Here I determine the pressure at which Ba2MgIrO6 (Fm-3m) reaches a density of 7.393 g/cm³, within 0.050 g/cm³, by calculation with PET-OMat-S in UPET. I can only carry out calculations at 0, 5, 10 and 20 GPa and at no other setting.

At 0 GPa I obtain 7.137 g/cm³. With the value too low, I use the fact that pressure raises the density and pick 10 GPa next. This gives 7.669 g/cm³.

From the last two points, a straight line gives roughly 4.8 GPa. The closest setting I can use is 5 GPa, and it gives 7.421 g/cm³. That is close enough to the target of 7.393 g/cm³, and I stop.

The following table gathers the runs in sequence, from the first to the last.

```
pressure (GPa)  density (g/cm³)
0                         7.137
10                        7.669
5                         7.421
```